A wanted maximum zone-centre phonon frequency without LO shift among crystals with the Heusler structure that contain zinc: work so far

I have 15 crystals with the Heusler structure that contain zinc to choose from, and I want one with a maximum zone-centre phonon frequency without LO shift of 160.60 cm⁻¹ within 7.00 cm⁻¹. I compute the maximum zone-centre phonon frequency without LO shift for one candidate at a time, with PET-OMat-S in UPET. I start from earlier calculations, which give the mean nearest-neighbour distance for every candidate:

```
candidate  mean nearest-neighbour distance (Å)
ZnCu2Ge                                 2.6237
MgZn2Ag                                 2.7870
Zr2HfZn                                 2.9844
MgZn2Hg                                 2.8835
MgZn2Pd                                 2.7162
Ac2ZnGe                                 3.3731
Sc2ZnGa                                 2.9010
ZnNi2Ge                                 2.5162
Sc2ZnPd                                 2.8865
MgZn2Cu                                 2.6806
MgZn2Au                                 2.7641
Sc2ZnIr                                 2.8394
Ac2ZnHg                                 3.4541
Ac2ZnPb                                 3.5162
ZnNi2C                                  2.3648
```

I used a trend from earlier results for crystals with the Heusler structure that contain zinc. Those with a larger mean nearest-neighbour distance mostly have a lower maximum zone-centre phonon frequency without LO shift.

First I calculated MgZn2Au, and the maximum zone-centre phonon frequency without LO shift is 232.26 cm⁻¹.

Since the result is too high, I moved to Zr2HfZn, whose mean nearest-neighbour distance is larger at 2.9844 Å. The result is 160.05 cm⁻¹.

I therefore ended the search here, since this is the crystal I set out to find.